### Finding a target transverse speed of sound among crystals that contain magnesium

We search 11 crystals that contain magnesium for one whose transverse speed of sound equals 2.244 km/s within 0.100 km/s. Each candidate in turn gets a calculation with PET-OMAD-S in UPET. The following table collects the mean nearest-neighbour distance of the candidates, as earlier calculations give it.

| candidate | structure | mean nearest-neighbour distance (Å) |
|---|---|---|
| Mg5Ge3H | I4/mcm | 2.333 |
| Ca3MgS4 | Pm-3m | 2.769 |
| Mg2HgO3 | I4/mmm | 2.117 |
| MgPb3S4 | Pm-3m | 2.888 |
| MgScSe2I | I-4m2 | 2.648 |
| Mg3ScB8 | P6/mmm | 2.007 |
| Mg4Te3Se | Cm | 2.683 |
| CaMg3S4 | Pm-3m | 2.658 |
| MgZnAu2Pt8 | Cm | 2.735 |
| Mg3CdTe4 | Cm | 2.788 |
| Mg6SiTe2C | Fm-3m | 2.449 |

The choice follows a trend from earlier results for crystals that contain magnesium: those with a larger mean nearest-neighbour distance mostly have a lower transverse speed of sound.

We begin with Mg3CdTe4 and obtain 1.647 km/s. Since the value is too low, we choose Mg4Te3Se, with a smaller mean nearest-neighbour distance of 2.683 Å. The calculation gives 1.769 km/s. A linear estimate gives a mean nearest-neighbour distance of about 2.274 Å. Mg5Ge3H comes nearest among the remaining candidates, with 2.333 Å, and its result is 2.828 km/s. A straight line through the last two results puts the target at a mean nearest-neighbour distance of about 2.526 Å. Among the crystals left, Mg6SiTe2C comes nearest with 2.449 Å, and it gives 2.803 km/s. Since the value is too high, we choose MgScSe2I, with a larger mean nearest-neighbour distance of 2.648 Å. The calculation gives 1.874 km/s. The results collected so far and the rule behind the search point to a mean nearest-neighbour distance between 2.449 Å and 2.648 Å. The untried candidates do not reach into this window, so the search closes without a find. Of the crystals computed, MgScSe2I comes closest, with 1.874 km/s.